The aim was to find the share of Ga replaced by In for which Ga3AlAs4 (Pm) has a band gap of 1.011 eV, to a tolerance of 0.040 eV. Calculations were carried out with HSE06@PBE in GPAW. All calculations were carried out on structures relaxed beforehand with PBEsol. Runs are available at 0, 16.7, 50, 83.3 and 100 % and at no other settings.

The search started at 100 %, where the value obtained was 0.825 eV. The result at the limiting setting was too low, which left a single direction open for the search. The value obtained with 83.3 % was 0.854 eV. Since the step did not go far enough, the next point was taken beyond it, at 16.7 %, giving 1.308 eV. From a linear estimate through the last two runs, the target should be reached at roughly 60 %. At 50 %, the closest accessible setting, the value was 1.011 eV. With this value inside the tolerance, the search was concluded.